Which biaxial strain in the (010) plane brings the density of HfO2 (P2_1/c) to 10.25 g/cm³, within 0.03 g/cm³? PET-MAD-S 1.6 calculations in UPET 0.3.1 are made at several settings to find out. The available settings are limited to -4.5, -3, -1.5 and 0 %.

The search starts at 0 %, which gives 10.07 g/cm³. It is known that stretching a crystal usually lowers its density. The value so far being too low, -1.5 % was chosen next and gave 10.25 g/cm³. The value is close enough to the target, so no further run is needed. The search took two runs.